The question: at which share of P replaced by As does the band gap of AlP (wurtzite) reach 1.901 eV, within 0.010 eV? Calculations with PBE in VASP answer it. Runs are available only at 0, 16.7, 66.7, 83.3 and 100 %.

First run: at 66.7 %, the result is 1.811 eV. We are below the target. To learn the direction, a second run is needed. At 83.3 % it gives 1.767 eV.

A straight line through the last two runs reaches the target at about 33 %. The nearest available setting is 16.7 %. It gives 1.901 eV. The result is close enough to 1.901 eV. The search is complete after three runs.